Using the unnamed code at the PBE level, I search 11 crystals of three elements for a volume per atom of 15.31 Å³, with a tolerance of 1.00 Å³, calculating one candidate at a time. Below, the candidates are listed with their mean atomic mass, which is already known.

```
candidate     structure  mean atomic mass (u)
LiCoCl3            P4mm                 34.44
Sn3PbO4            I4mm                 78.42
K4CuPb           P6/mmm                 71.19
Ba3MgCd           Pm-3m                109.74
AlSi2N             P3m1                 24.29
La3YO2             R-3m                 89.61
Cs3Sc2Hf         P6/mmm                111.19
ZnGeO2           P4/mmm                 42.50
CuInS2     chalcopyrite                 60.62
LaNb2N3          P4/mmm                 61.12
BeCdO2         P6_3/mmc                 38.36
```

Among crystals of three elements, a higher mean atomic mass has mostly gone with a larger volume per atom in earlier results, and I rely on this to choose among the candidates.

I begin with LiCoCl3 and find a volume per atom of 23.97 Å³. Too high. A crystal with a lower mean atomic mass comes next, namely AlSi2N at 24.29 u, which gives 15.44 Å³. I therefore take this crystal as the one I was looking for, since its result meets the target within the tolerance. In total I made two runs.